**A target mean nearest-neighbour distance among crystals of four elements**

Let's find which of 11 crystals of four elements reaches a mean nearest-neighbour distance of 2.4836 Å, within 0.0300 Å. The mean nearest-neighbour distance of each candidate comes from PBE in VASP, one at a time. The table gives the mean atomic mass for each candidate, which we have already.

| candidate | mean atomic mass (u) |
|---|---|
| Ag6WSiO8 (R3) | 61.70 |
| La2TiRuO6 (R-3) | 52.28 |
| CdHg3Te2Se2 (Cmm2) | 140.92 |
| Cr6CoRuN2 (P4/mmm) | 50.00 |
| VPd2PtSi4 (Pm) | 71.40 |
| Mg2Sn2PbS5 (I4/mmm) | 65.35 |
| YSc2Al2P5 (R3m) | 38.77 |
| Zr2TiSiO8 (Cmmm) | 32.20 |
| Si5Ge4SnC2 (Cm) | 47.81 |
| Zn3Cd2Te3Se2 (R3m) | 96.17 |
| RbKSn2O3 (R-3m) | 58.57 |

Earlier results for crystals of four elements show that those with a higher mean atomic mass mostly have a larger mean nearest-neighbour distance. That gives us a way to choose the next candidate.

Let's begin with Ag6WSiO8. Its mean nearest-neighbour distance is 1.9036 Å. We're under the target, so the next candidate should have a higher mean atomic mass. Zn3Cd2Te3Se2 has 96.17 u, and it comes out at 2.6164 Å. We're over the target, so the next candidate should have a lower mean atomic mass. VPd2PtSi4 has 71.40 u, and it comes out at 2.4638 Å. So this crystal is the match, and the search ends after three runs.